Selection of a crystal with a specified density of states near the Fermi level from crystals that contain titanium

Among 12 crystals that contain titanium, one with a density of states near the Fermi level of 1.05 states/eV per atom, within 0.03 states/eV per atom, was sought. The density of states near the Fermi level was calculated for one candidate at a time with Quantum ESPRESSO 7.5 at the PBE level. The following table lists the candidates together with their known mean atomic mass.

```json
[
  {"candidate": "TiMo2", "structure": "Fmmm", "mean atomic mass (u)": 80},
  {"candidate": "LaYTi2O6", "structure": "P4/mmm", "mean atomic mass (u)": 42},
  {"candidate": "TiTaCN", "structure": "P4/mmm", "mean atomic mass (u)": 64},
  {"candidate": "Ti2Cu3IrW2", "structure": "I4mm", "mean atomic mass (u)": 106},
  {"candidate": "Hf2TiCrN4", "structure": "P2/m", "mean atomic mass (u)": 64},
  {"candidate": "TiNbSi2", "structure": "Cmmm", "mean atomic mass (u)": 49},
  {"candidate": "HfTiIn2Si2", "structure": "P-3m1", "mean atomic mass (u)": 85},
  {"candidate": "Ti3Nb", "structure": "I4/mmm", "mean atomic mass (u)": 59},
  {"candidate": "TiNb3N4", "structure": "Imm2", "mean atomic mass (u)": 48},
  {"candidate": "TiVSi4", "structure": "F222", "mean atomic mass (u)": 35},
  {"candidate": "TiSiGe", "structure": "Imm2", "mean atomic mass (u)": 50},
  {"candidate": "Zr3TiN4", "structure": "Pm-3m", "mean atomic mass (u)": 47}
]
```

In earlier results for crystals that contain titanium, candidates with a higher mean atomic mass mostly showed a higher density of states near the Fermi level as well. The search is directed accordingly.

The search was started with LaYTi2O6. Its density of states near the Fermi level was found to be 0.42 states/eV per atom.

Since the last result was too low, a candidate with a higher mean atomic mass was taken. For TiMo2 (80 u), 1.06 states/eV per atom was obtained.

The target of 1.05 states/eV per atom is thus met within the tolerance, and the search is concluded after two runs.